Which of 11 crystals that contain bismuth reaches a band gap of 2.62 eV, within 0.10 eV? To answer this, I computed the band gap of one candidate at a time with PBE+D3 in Quantum ESPRESSO. The table below gives the known mean atomic mass of every candidate.

| candidate | mean atomic mass (u) |
|---|---|
| AgBi2 (P6/mmm) | 175 |
| BiBrO (P4/nmm) | 102 |
| BiI2 (I4/mmm) | 154 |
| Ca3BiN (Pm-3m) | 69 |
| BiClO (P4/nmm) | 87 |
| Bi2Te3 (R-3m) | 160 |
| BiPSe4 (Cmcm) | 93 |
| BiIO (P4/nmm) | 117 |
| MgBi2 (P6/mmm) | 147 |
| InBi (rock salt) | 162 |
| LaAl2BiO6 (I-42m) | 50 |

Earlier results for crystals that contain bismuth show that those with a higher mean atomic mass mostly have a smaller band gap. I used this trend to guide the choice of candidates.

My first calculation was for InBi, giving 0.00 eV. That is too low. Moving to a lower mean atomic mass, I calculated Ca3BiN, whose mean atomic mass is 69 u, and found 0.35 eV. The value falls short of the target. I therefore chose a candidate with a lower mean atomic mass, namely LaAl2BiO6 (50 u), and obtained 2.58 eV. This crystal is therefore the one I was looking for.